For Ru3WO8 (P2/m), where does the volume per atom hit 11.17 Å³, to within 0.01 Å³, as we vary the share of Ru replaced by Ir? We find out with PET-OMat-S in UPET 0.3.1. We're limited here, because the only settings available for a run are 0, 33.3, 66.7 and 100 %.

First we try 33.3 %. That gives 11.11 Å³. We're too low, and we need a second point to see the trend, so we run at 66.7 %. The result is 11.17 Å³. So we have hit the target of 11.17 Å³ within the tolerance, and it took two runs in total.